At which biaxial strain in the (001) plane does the minimum direct gap of HfSiO4 (I4_1/amd) come to 5.3 eV, within 0.1 eV? We settle this by calculations with PBEsol in the unnamed plane-wave code. Calculations are available only at the following settings: 0, +1, +2 and +3 %.

We begin at 0 % and obtain 5.7 eV. Starting at the limit of the range, the first run gave too high a value. The remaining settings all lie on one side of it. Of these, +2 % comes next. Its run gives 5.5 eV.

That moved in the right direction without reaching the target. A run further on, at +3 %, gives 5.3 eV. This is close enough to 5.3 eV to end the search, which took three runs in total.